At which shear strain between [001] and [010] does Ni3Sn4 (C2/m) have a mean nearest-neighbour distance of 2.5672 Å? A deviation of up to 0.0010 Å is accepted. The search uses PBEsol calculations run in the unnamed plane-wave code. The set of accessible settings is limited to 0, +1.5, +3 and +4.5 %.

Run 1: 0 %. Result: 2.5709 Å.
Step one took the extreme setting. The value came out too high. This leaves settings on a single side. +3 % is chosen next. The result is 2.5576 Å.
A straight line through the last two runs reaches the target at about +0.8 %. The nearest available setting is +1.5 %. It gives 2.5642 Å.
The settings 0 % and +1.5 % are neighbours in the range. The target of 2.5672 Å lies between their results. Neither result is within the tolerance. The closer one is +1.5 %, with 2.5642 Å. A straight line between the two results reaches the target at about +0.8 %.